The task is to find the share of Ga replaced by Al at which GaSb (zinc blende) has a volume per atom of 29.954 Å³, to within 0.050 Å³. The calculations use SevenNet-l3i5 in SevenNet 0.13.0. We can only run the calculation at the following settings: 0, 25, 50, 75 and 100 %.

The starting run at 25 % comes out at 29.695 Å³.

The result falls short of the target. To see which way to go, we make a second run at 50 %, giving 29.919 Å³.

That is within the tolerance, and the search ends here.